Which of 11 crystals of four elements has a minimum direct gap of 0.932 eV, within a tolerance of 0.030 eV? To answer this, the minimum direct gap is computed for each candidate in turn with rev-vdW-DF2 in VASP. Previous calculations have established the mean nearest-neighbour distance of each candidate, and these values are summarized in the table.

```json
[
  {"candidate": "Bi2TeSeS", "structure": "C2/m", "mean nearest-neighbour distance (Å)": 2.929},
  {"candidate": "YAlBN3", "structure": "P3m1", "mean nearest-neighbour distance (Å)": 1.846},
  {"candidate": "InPb2PO6", "structure": "Pmm2", "mean nearest-neighbour distance (Å)": 1.919},
  {"candidate": "GaAsP2Te6", "structure": "P2_1", "mean nearest-neighbour distance (Å)": 2.568},
  {"candidate": "HfPtSe3S", "structure": "Pm", "mean nearest-neighbour distance (Å)": 2.515},
  {"candidate": "Sc2CdSnO6", "structure": "P-3m1", "mean nearest-neighbour distance (Å)": 2.053},
  {"candidate": "Sn4TeSeS2", "structure": "Pmm2", "mean nearest-neighbour distance (Å)": 2.712},
  {"candidate": "W2TeSe2S", "structure": "P3m1", "mean nearest-neighbour distance (Å)": 2.541},
  {"candidate": "ScGeBiTe4", "structure": "R3m", "mean nearest-neighbour distance (Å)": 2.957},
  {"candidate": "W3MoSe4S4", "structure": "Pmm2", "mean nearest-neighbour distance (Å)": 2.479},
  {"candidate": "GaAsP2S6", "structure": "P2_1", "mean nearest-neighbour distance (Å)": 2.142}
]
```

Prior results for crystals of four elements suggest that the minimum direct gap is mostly smaller where the mean nearest-neighbour distance is larger, and the search makes use of this relation. The search begins with ScGeBiTe4, for which the calculation gives 0.807 eV. Because this value is below the target, the next calculation concerns Bi2TeSeS, whose mean nearest-neighbour distance is smaller, at 2.929 Å. It returns 0.184 eV. Against the expectation from the rule of thumb, Bi2TeSeS gives a value further from the target. The mean nearest-neighbour distance is therefore not the sole factor, and the search proceeds. Since the value falls short of the target, the search turns to a crystal with a smaller mean nearest-neighbour distance, namely GaAsP2S6 (2.142 Å). The result is 0.921 eV. The value lies within the tolerance of the target, and the crystal sought has been identified after three runs.